# Screening the band gap of crystals of three elements

To find a crystal with a band gap of 1.860 eV within 0.070 eV among 10 crystals of three elements, candidates are calculated one after another with PBE in Quantum ESPRESSO.

The search can draw on the mean atomic mass, which is known for every candidate:

```json
[
  {"candidate": "HfTaN2 (P-6m2)", "mean atomic mass (u)": 97},
  {"candidate": "SiGe3O8 (Pmmm)", "mean atomic mass (u)": 31},
  {"candidate": "AlB5N6 (R3)", "mean atomic mass (u)": 14},
  {"candidate": "YGa2N3 (P-3m1)", "mean atomic mass (u)": 45},
  {"candidate": "La2PN (P4/mmm)", "mean atomic mass (u)": 81},
  {"candidate": "Zn4TeSe3 (P-43m)", "mean atomic mass (u)": 78},
  {"candidate": "Si3Pb3N8 (R-3m)", "mean atomic mass (u)": 58},
  {"candidate": "CuBS2 (R3m)", "mean atomic mass (u)": 35},
  {"candidate": "Al4BiAs3 (P-4m2)", "mean atomic mass (u)": 68},
  {"candidate": "Zr2Al3Tl3 (P-4m2)", "mean atomic mass (u)": 110}
]
```

The choice is guided by earlier results for crystals of three elements: in these, a higher mean atomic mass mostly comes with a smaller band gap.

For Si3Pb3N8, the first candidate, the result is 0.000 eV.

This is too low, so a crystal with a lower mean atomic mass is next: SiGe3O8, with 31 u. It gives 1.869 eV.

This is the crystal sought, and the search ends.